### The band gap across crystals of space group Pbcn: a search for a set value

Among 10 crystals of space group Pbcn, one with a band gap of 3.540 eV to within 0.100 eV is sought. Candidates are calculated one after another, using PBE in VASP. The formation energy of each candidate is known from earlier calculations and is listed below.

```
candidate,formation energy (eV/atom)
Nb2C,-0.562
V2C,-0.533
W2C,-0.065
YTaO4,-3.105
SnS2,-0.191
Mo2C,-0.186
Sc2O3,-3.484
ScTaO4,-3.124
Al2O3,-2.927
TaAlO4,-2.932
```

Among crystals of space group Pbcn, a higher formation energy has in earlier results mostly gone with a smaller band gap, and the choice is made accordingly.

1. The search begins with YTaO4, which gives 3.341 eV.
2. This is below the target, so a crystal with a lower formation energy is taken next: ScTaO4, with a formation energy of -3.124 eV/atom. It gives 3.157 eV.
3. The value for ScTaO4 runs counter to the rule of thumb and moves away from the target. Factors other than the formation energy evidently contribute, and further candidates are examined. With the value too low, the next choice is Sc2O3, whose formation energy of -3.484 eV/atom is lower. The calculation gives 3.581 eV.

This meets the target within the tolerance, and the crystal sought is thus identified.